### Pressure as a handle on the volume per atom of BeSe (zinc blende)

In this exercise, the pressure is varied until the volume per atom of BeSe (zinc blende) lies within 0.20 Å³ of 17.18 Å³. The volume per atom is calculated with PBEsol in the unnamed plane-wave code. For this exercise, the available settings are limited to -2, 0, 9 and 30 GPa.

The search begins at 0 GPa, which gives 16.86 Å³.

So far the result is too low, and it is known that pressure lowers the volume per atom. The search therefore continues with -2 GPa and obtains 17.32 Å³. This result lies within the tolerance, and the search ends here.